Among 13 crystals that contain gallium, one with a volume per atom of 21.991 Å³, within 0.800 Å³, was sought. Candidates were calculated one after another with PBE, using VASP. The following table gives the known mean atomic mass of each candidate.

```
candidate    structure  mean atomic mass (u)
Ga4InAs5          Imm2                    77
Ga3In2As5         Imm2                    81
GaIn3As2N2         R3m                    74
GaIn4As4N         I4mm                    84
Ga5InSb5As          Cm                    96
Al3Ga2In3N8       P3m1                    42
AlGa6InAs8          Pm                    72
Sc3Al4GaN8        R-3m                    27
AlGa3In4N8         P-4                    50
GaIn2Sb3            Pm                   111
AlGaBi4Sb6          Pm                   139
GaCo4Bi          P-6m2                    86
Al3Ga4As4P3        R3m                    54
```

In earlier results for crystals that contain gallium, those with a higher mean atomic mass tended to have a larger volume per atom. Candidates were chosen with this in mind.

For the first candidate, AlGa6InAs8, the result was 24.405 Å³.

To bring the value down, Al3Ga4As4P3 was calculated next, its mean atomic mass being 54 u and thus lower. The result was 22.433 Å³.

This crystal matched the target of 21.991 Å³, and the search was ended after two runs.